### Effective electron mass of crystals of two elements: locating a target value

Search among 12 crystals of two elements for an effective electron mass of 0.356 mₑ, within 0.020 mₑ. Each candidate is calculated separately with LDA, using Quantum ESPRESSO 7.5. For each candidate, the band gap is already available from previous calculations:

\begin{tabular}{lrr}
\hline
candidate & structure & band gap (eV) \\
\hline
MgSe & wurtzite & 2.541 \\
GaN & wurtzite & 2.121 \\
K3Sb & Fm-3m & 0.960 \\
CaS & rock salt & 1.973 \\
AlAs & zinc blende & 1.310 \\
AgBr & rock salt & 0.370 \\
AlF3 & ReO3 type & 7.560 \\
HfO2 & fluorite & 3.748 \\
SiS2 & CdI2 type & 1.197 \\
AlSb & zinc blende & 1.123 \\
GaP & R-3m & 0.646 \\
Ag2S & Pn-3m & 1.743 \\
\hline
\end{tabular}

Within crystals of two elements, earlier results show that candidates with a larger band gap mostly have a larger effective electron mass. The next candidate is chosen accordingly.

The search begins with K3Sb, which gives 0.126 mₑ. The last result is too low, so the next candidate has a larger band gap: HfO2, with 3.748 eV. It gives 0.782 mₑ. From the last two results, a straight line places the target near a band gap of 1.937 eV. Nearest among those left: CaS (1.973 eV). Result: 0.380 mₑ. Linear estimate: band gap about 1.867 eV. Nearest remaining candidate: Ag2S, 1.743 eV. Result: 0.368 mₑ. This is the crystal that was looked for. The search took four runs.